Search over biaxial strain in the (110) plane for a chosen volume per atom of Al2NiRu (P4/mmm)

The question here is which biaxial strain in the (110) plane brings the volume per atom of Al2NiRu (P4/mmm) to 12.770 Å³, within 0.040 Å³. I ran PBEsol in VASP to find it. The available runs cover -2, -1, 0, +1 and +2 % and nothing in between.

At -1 % the result is 12.352 Å³. At this point the value was too low, and it is known that stretching a crystal usually gives it more volume. Following that, I tried 0 %, which gave 12.527 Å³. A linear estimate gives about +1.4 %. The nearest available setting is +1 %, and there the value is 12.703 Å³. Since the last step fell short, I continue to +2 % and get 12.878 Å³. No available setting hits the target of 12.770 Å³ within the tolerance. It lies between the results of +1 % and +2 %, which are next to each other. Of these two, +1 % comes closest, giving 12.703 Å³. By a straight line between them, the target would be reached at about +1.4 %.